The mean nearest-neighbour distance of CoNi4Si10 (Immm) is to be brought to 2.2589 Å, within 0.0020 Å, by adjusting the biaxial strain in the (100) plane. All runs use r2SCAN in VASP. Results can be obtained at -3, -2, -1 and 0 %. Intermediate or additional settings are not available.

The first run, at 0 %, gives 2.3011 Å. At this stage the result is too high. It is known that stretching a crystal usually moves its atoms apart. The search therefore moves to -2 %, where the value is 2.2742 Å. A linear estimate from the last two results places the target near -3.1 %. At -3 %, the closest setting available, the value is 2.2576 Å. With this result inside the tolerance, the search stops.